Which of 13 crystals that contain manganese has a transverse speed of sound of 1.6 km/s, within 0.1 km/s? Candidates were calculated one at a time using PET-OMat-S in UPET 0.3.1.

Previously calculated mean nearest-neighbour distances of the candidates are listed below.

```json
[
  {"candidate": "MnFe3Pd2Pt2", "structure": "P4mm", "mean nearest-neighbour distance (Å)": 2.690},
  {"candidate": "CaMnSeS", "structure": "Cm", "mean nearest-neighbour distance (Å)": 2.727},
  {"candidate": "YMnC", "structure": "P4/nmm", "mean nearest-neighbour distance (Å)": 2.257},
  {"candidate": "MnFeCoNi9", "structure": "Amm2", "mean nearest-neighbour distance (Å)": 2.476},
  {"candidate": "MnFeNi4Pd2", "structure": "P4/mmm", "mean nearest-neighbour distance (Å)": 2.584},
  {"candidate": "CaMnCoP2", "structure": "I-4m2", "mean nearest-neighbour distance (Å)": 2.384},
  {"candidate": "MnNi2Sb", "structure": "Pm-3m", "mean nearest-neighbour distance (Å)": 2.564},
  {"candidate": "MnFeSe2", "structure": "P-3m1", "mean nearest-neighbour distance (Å)": 2.496},
  {"candidate": "Mn5Ga3", "structure": "P6_3/mcm", "mean nearest-neighbour distance (Å)": 2.504},
  {"candidate": "Mn3CdTe4", "structure": "P-43m", "mean nearest-neighbour distance (Å)": 2.772},
  {"candidate": "HfMn3Fe3Ge6", "structure": "P2", "mean nearest-neighbour distance (Å)": 2.526},
  {"candidate": "MnCo3", "structure": "Cu3Au type", "mean nearest-neighbour distance (Å)": 2.445},
  {"candidate": "MnGaPtOs", "structure": "F-43m", "mean nearest-neighbour distance (Å)": 2.652}
]
```

The choice was guided by earlier results for crystals that contain manganese, among which a larger mean nearest-neighbour distance mostly went with a lower transverse speed of sound. The initial candidate, MnFe3Pd2Pt2, yielded a transverse speed of sound of 2.4 km/s. The value was above the target. Mn3CdTe4 followed, with a larger mean nearest-neighbour distance of 2.772 Å, and yielded 1.6 km/s. This crystal fulfilled the target, 1.6 km/s, and the search ended after two runs.